This section asks one question. What share of N replaced by C gives ScN (rock salt) a Young's modulus of 195.1 GPa, within 10.0 GPa? Runs with MACE-MPA-0 in MACE settle it. We can compute results at 0, 25, 50, 75 and 100 %, and at no other setting.

The first run, at 25 %, gives 312.5 GPa. This is too high. One run does not show which way to go. So a second run is made at 50 %. It gives 253.2 GPa. By a linear estimate from the last two runs, the target lies near 74 %. The closest setting is 75 %. Its result is 198.3 GPa. This matches the target within the tolerance, so the search ends after three runs.